### Matching a required density of RuO2 (rutile) through the biaxial strain in the (001) plane

For RuO2 (rutile), the biaxial strain in the (001) plane was varied to bring the density to 7.22 g/cm³, within 0.03 g/cm³. Each run was an r2SCAN calculation in the unnamed plane-wave code. We were able to run the calculations at -3, -1.5, 0, +1.5 and +3 % and at no other settings.

A first run was made at 0 %. It gave 7.09 g/cm³. At this point the value was too low. From physics, stretching a crystal usually lowers its density. Following this, −3 % was run next and gave 7.38 g/cm³.

From a straight line through the two most recent runs, the target lay at about −1.3 %. The next run was made at −1.5 %, the nearest available setting, and gave 7.23 g/cm³. The result was within the tolerance, and the search ended here after three runs.

All the runs described above are listed in the table below, in the order in which they were carried out.

```
strain (%)  density (g/cm³)
0                      7.09
−3                     7.38
−1.5                   7.23
```